Out of 12 crystals that contain strontium, the search looks for one with a Debye temperature of 556 K ± 10 K. Each candidate is calculated in turn with MACE-MPA-0+D3(BJ) in MACE. Listed below is the mean atomic mass of each candidate, which is known beforehand.

| candidate | structure | mean atomic mass (u) |
|---|---|---|
| SrCaHf2O6 | P4/mmm | 58.1 |
| BaSrTiSnO6 | I-4 | 48.8 |
| BaSr2Hf3O9 | P-3m1 | 66.1 |
| Sr2SiGeN4 | I-4 | 41.5 |
| Sr2SiO4 | I4/mmm | 38.2 |
| SrZrO3 | P4/mbm | 45.4 |
| SrCa2O3 | Immm | 36.0 |
| BaSrHf2O6 | Fm-3m | 67.8 |
| SrCd2O3 | Immm | 60.1 |
| SrMgTi2O6 | Fm-3m | 30.4 |
| BaSrTeO | P4/mmm | 92.1 |
| SrZn2O3 | Immm | 44.4 |

The search draws on a tendency seen in earlier results for crystals that contain strontium, where those with a higher mean atomic mass mostly have a lower Debye temperature.

The first calculation, for SrCaHf2O6, yields 498 K.

Too low, so the search moves to a lower mean atomic mass. BaSrTiSnO6, with 48.8 u, gives 545 K.

The straight line through the two most recent results reaches the target at a mean atomic mass of about 46.6 u. SrZrO3, whose mean atomic mass of 45.4 u is nearest, yields 561 K.

SrZrO3 gives 561 K, which meets the target of 556 K, after three runs.